Using SevenNet-l3i5 in SevenNet, the surface energy of 14 films that contain zinc is calculated one at a time until one comes to 0.830 J/m², within 0.040 J/m².

Earlier calculations give the mean nearest-neighbour distance for every candidate, as follows:

| candidate | crystal structure | film | mean nearest-neighbour distance (Å) |
|---|---|---|---|
| Zn4CdSe5(100) | I-4m2 | 8.2 Å | 2.462 |
| ZnSiAsP(11-20) | R3m | 7.8 Å | 2.345 |
| Li3Zn2SbO6(010) | C2/m | 13.7 Å | 2.041 |
| Mg2ZnSnO4(110) | I4mm | 6.5 Å | 2.033 |
| ZnO(10-10) | wurtzite | 11.2 Å | 1.948 |
| Zn5TeS4(100) | I-4m2 | 7.9 Å | 2.339 |
| ZnGeN2(11-20) | P3m1 | 4.8 Å | 1.855 |
| ZnSiN2(11-20) | R3m | 9.2 Å | 1.774 |
| Ho2ZnPd(110) | P4/mmm | 5.0 Å | 2.849 |
| ZnHgSeS(11-20) | P3m1 | 4.0 Å | 2.388 |
| HgZnTe2(11-20) | R3m | 6.8 Å | 2.683 |
| MgZnO2(001) | I4_1/amd | 8.5 Å | 2.119 |
| ZnWO4(001) | P2/c | 10.0 Å | 1.877 |
| KZn2Ga2(100) | P4/nmm | 4.4 Å | 2.737 |

What helps here is that, for films that contain zinc, earlier results show a larger mean nearest-neighbour distance mostly going with a lower surface energy. I picked candidates on that basis.

The first calculation, for ZnSiN2(11-20), gave 1.026 J/m².

Since the result is above the target, I moved to a larger mean nearest-neighbour distance and took ZnO(10-10) (1.948 Å), which gave 0.851 J/m².

That matches the target of 0.830 J/m² within the tolerance, so this is the crystal I was looking for. It took two runs to find it.